The question is this. At which biaxial strain in the (001) plane does the density of Ge3SnSe2S2 (Pm) reach 5.030 g/cm³, within 0.010 g/cm³? We answer it with calculations using rev-vdW-DF2 in VASP. The available settings are limited to -1.6, -0.8, 0, +0.8 and +1.6 %. Other settings cannot be computed.

We start at -1.6 %. The result is 5.086 g/cm³. Here the result is too high. Since stretching a crystal usually lowers its density, we can tell where to look rather than guess. The next run uses -0.8 %, and it yields 5.026 g/cm³. That is close enough to 5.030 g/cm³, and we can stop here. An interpolation between the runs puts the exact value of 5.030 g/cm³ at about -0.853 %.